For BaSrZr2O6 (Pmm2), a mean nearest-neighbour distance of 2.2382 Å is targeted, with a tolerance of 0.0007 Å. The strain along [010] under uniaxial stress is varied, and each setting is calculated with MACE-MPA-0 in MACE. The calculations are available only at the following settings: -1.5, -1, -0.5 and 0 %.

The first run, at -0.5 %, gives 2.2398 Å. It is known that stretching a crystal usually moves its atoms apart. With the current value too high, this fixes the side on which the next setting lies. The run at -1 % gave 2.2362 Å. The target of 2.2382 Å is not reached within the tolerance by any available setting. It lies between the results for -1 % and -0.5 %, which are neighbours in the range. The result for -0.5 % is nearer, at 2.2398 Å. A linear estimate puts the target at about -0.72 %.